Using r2SCAN in the unnamed code, we vary the biaxial strain in the plane normal to [111] for MgS (rock salt) until its energy above the undeformed crystal comes to 1.3 meV/atom, within 0.4 meV/atom. Keep in mind that runs can be done only at +0.42, +0.83, +1.25, +1.67, +2.08 and +2.5 %.

We start at +2.08 % and obtain 8.2 meV/atom. The value so far is too high. Since the energy rises as the crystal is deformed further, the next run uses +1.25 %, which gives 3.0 meV/atom. The last step went the right way but not far enough, so we go further, to +0.42 %. It gives 0.3 meV/atom. The target lies between the results at +0.42 % and +1.25 %, so we try +0.83 %, which lies between them. It gives 1.3 meV/atom. At +0.83 %, the result of 1.3 meV/atom meets the target of 1.3 meV/atom, after four runs.